# Cu2AgSn (Amm2): setting the strain normal to the plane by biaxial strain in the (100) plane

At which biaxial strain in the (100) plane does the strain normal to the plane of Cu2AgSn (Amm2) reach -1.59 %, within 0.20 %? We answer this with PET-MAD-S 1.6 calculations in UPET. Only the settings -1.5, -0.75, +0.75 and +1.5 % are available for runs.

The search begins at -1.5 %, with a result of 1.65 %.

The value so far is too high. Since a crystal that is stretched in a plane usually gets thinner across it, the next setting is +0.75 %, which gives -0.72 %.

A straight line through the two latest runs hits the target near +1.58 %, so the next run is at +1.5 %. It gives -1.46 %.

This matches the target of -1.59 % within tolerance. The search stops after three runs.